Here we look for a crystal among 14 crystals of space group P-6m2 with an elastic constant C13 of 204.6 GPa, within 6.0 GPa, calculating the elastic constant C13 with PET-OMat-S in UPET candidate by candidate. For each candidate, the volume per atom is known from earlier calculations:

| candidate | volume per atom (Å³) |
|---|---|
| TaNb4N5 | 11.07 |
| Cr4MoN5 | 8.53 |
| Ta2WCN2 | 10.93 |
| SrCdP | 26.15 |
| Co2CuAg | 13.00 |
| Ti6CrAlC4 | 12.42 |
| Al2AgPdSn2 | 20.98 |
| ScCrInC | 15.35 |
| CuAuSn2 | 21.60 |
| VMoN2 | 9.42 |
| AlAgAu4 | 17.58 |
| Co2Pd2SiGe | 13.22 |
| Ni3Pd | 12.13 |
| MgMn6AlGa2As3 | 14.34 |

As a guide, earlier results show that crystals of space group P-6m2 with a larger volume per atom mostly have a lower elastic constant C13.

1. Starting with Ta2WCN2, the calculation gives 190.8 GPa.
2. That is too low, so the next candidate has a smaller volume per atom: VMoN2, with 9.42 Å³. It gives 204.4 GPa.

That is close enough to 204.6 GPa, which makes this the crystal the search was after.